# Finding the share of As replaced by P that gives YAs (rock salt) the density we want

Suppose we want the density of YAs (rock salt) to be 5.761 g/cm³, give or take 0.060 g/cm³. What share of As replaced by P is needed? Calculations with PBEsol, using VASP, will tell us. Each calculation has to use one of the settings listed here: 0, 33.3, 66.7 and 100 %.

A first run at 100 % returns 4.527 g/cm³. Because the first run was already at an extreme setting and came out too low, only settings in the other direction remain. We therefore move to 66.7 %, which gives 4.949 g/cm³.

If we draw a straight line through the last two results, it meets the target at roughly 3 %. We therefore run at 0 %, the closest available setting, and get 5.723 g/cm³. That meets the target: at 0 % the value is 5.723 g/cm³.